At what pressure does LiNbO3 (R-3c) reach a lattice parameter c of 13.44 Å, to within 0.02 Å? To find out, we run PBEsol calculations in Quantum ESPRESSO at several settings. The set of settings that can be run is fixed to 0, 4, 8, 12 and 16 GPa.

Our first setting is 0 GPa, which gives 13.65 Å. The result so far is too high. Since pressure usually shortens the lattice parameters, the next run moves to 8 GPa, which gives 13.43 Å. This meets the target within the tolerance. The search took two runs in total. For exactly 13.44 Å, interpolation between the runs gives a setting of roughly 7.64 GPa.